The task is to determine the biaxial strain in the (0001) plane at which the Fermi velocity of NbSi2B (R3m) reaches 5.50 ×10⁵ m/s, within 0.05 ×10⁵ m/s. This is addressed by calculations with PBEsol in Quantum ESPRESSO. Only the following settings can be evaluated: -1.5, 0, +1.5 and +3 %.

A first calculation at +3 % yields 4.52 ×10⁵ m/s.

With the first run at the limit of the range giving too low a value, the remaining settings all lie on one side of it. Of these, 0 % is taken next. The result is 5.34 ×10⁵ m/s.

As the last step was in the right direction but too small, the setting is advanced to −1.5 %. The result is 5.51 ×10⁵ m/s.

The result agrees with the target of 5.50 ×10⁵ m/s within the tolerance, so no further runs are needed.

For reference, interpolation between the runs gives about −1.41 % as the setting for exactly 5.50 ×10⁵ m/s.